## Finding the biaxial strain in the (001) plane that gives PtRu3 (Imm2) a set density

The biaxial strain in the (001) plane is sought at which the density of PtRu3 (Imm2) comes to 14.37 g/cm³ (tolerance 0.02 g/cm³). Method: r2SCAN in VASP. Runs can be made at 0, +0.75, +1.5 and +2.25 % only.

A first run at +1.5 % yields 14.52 g/cm³. The value is too high. Since stretching a crystal usually lowers its density, the next setting is +2.25 %, which gives 14.38 g/cm³. This lies within the tolerance. Done after two runs.